The goal was to identify which of 16 crystals that contain nitrogen has a mean nearest-neighbour distance of 1.4918 Å to within 0.0200 Å. For this purpose, the mean nearest-neighbour distance was calculated with r2SCAN+D3(BJ) in GPAW, one candidate after another. The table below gives the known mean atomic mass for every candidate.

| candidate | structure | mean atomic mass (u) |
|---|---|---|
| InN | zinc blende | 64.4 |
| GaN | wurtzite | 41.9 |
| LiZnN | half-Heusler | 28.8 |
| ScB5N6 | P-62m | 15.3 |
| BN | zinc blende | 12.4 |
| CdSiN2 | P-6m2 | 42.1 |
| AlBPN | P-6m2 | 20.7 |
| GaN | rock salt | 41.9 |
| Li3N | P6/mmm | 8.7 |
| MgGeN2 | P3m1 | 31.2 |
| Ca2N | R-3m | 31.4 |
| InBN2 | Pmm2 | 38.4 |
| AlB3N4 | P-6m2 | 14.4 |
| AlGa2P2N | P3m1 | 40.4 |
| MgSnN2 | P3m1 | 42.8 |
| Ge3N4 | P6_3/m | 39.1 |

Earlier results for crystals that contain nitrogen show that those with a higher mean atomic mass mostly also have a larger mean nearest-neighbour distance, and this trend guided the choice among the candidates. For the first candidate, CdSiN2, we obtain a mean nearest-neighbour distance of 1.9364 Å. The value exceeds the target, and we therefore selected ScB5N6, whose mean atomic mass of 15.3 u is lower. Its calculation gives 1.5021 Å. With agreement within the tolerance, this crystal is the one sought, found after two runs.